The question is which of 14 crystals of space group Amm2 has a density of 7.237 g/cm³, to within 0.200 g/cm³. We answer it with PBE calculations in VASP, one candidate at a time.

Each candidate's mean atomic mass, known in advance, appears in the table below.

| candidate | mean atomic mass (u) |
|---|---|
| Al3WB2 | 47.7 |
| BaMg6Cd | 49.4 |
| Ga4Sb3P | 84.4 |
| BeSi | 18.5 |
| NbFe2N3 | 41.1 |
| Ge2Sb2Se | 93.6 |
| AlB3As4 | 44.9 |
| PbS | 119.6 |
| RbPd4N3 | 69.1 |
| BeCdO2 | 38.4 |
| NaH4 | 5.4 |
| AlH7 | 4.3 |
| Al3BAs4 | 48.9 |
| Al6W | 49.4 |

We rely on earlier results for crystals of space group Amm2, in which a higher mean atomic mass mostly accompanies a higher density, to select among the candidates.

Starting with BeSi, we find a density of 2.758 g/cm³. The value falls short of the target, and we choose Ge2Sb2Se, whose mean atomic mass is higher at 93.6 u. It gives 4.586 g/cm³. Being below the target, this points to a crystal with a higher mean atomic mass, and PbS, at 119.6 u, yields 7.311 g/cm³. This crystal is the one sought, and the search ends.